The task is to find the pressure at which GaP (R-3m) has a band gap of 0.638 eV, within 0.009 eV. The calculations use PBE in FLEUR. The structures were relaxed with LDA before these calculations. Runs are possible only at 0, 4, 8 and 12 GPa.

The search starts at 0 GPa. The result is 0.756 eV.

The first run used a setting at one end of the range. Its value was too high. Only settings on one side remain. The next run uses 8 GPa. It gives 0.644 eV. This lies within the tolerance. The search ends after two runs.